### Finding the share of I replaced by Br that gives BiSbI6 (single layer) the wanted formation energy

Using PBE in SIESTA, we look for the share of I replaced by Br at which BiSbI6 (single layer) has a formation energy of −0.659 eV/atom, give or take 0.010 eV/atom. Calculations are only available at the following settings: 0, 16.7, 50, 83.3 and 100 %.

Our first run is at 50 % and gives −0.722 eV/atom.

Too low so far. Since one run gives no direction, we add a run at 100 % and get −0.823 eV/atom.

Following a straight line through the last two runs, the target falls at about 19 %. So the next run is at 16.7 %, the nearest available setting, giving −0.655 eV/atom.

That is inside the tolerance for a target of −0.659 eV/atom, so we stop after three runs.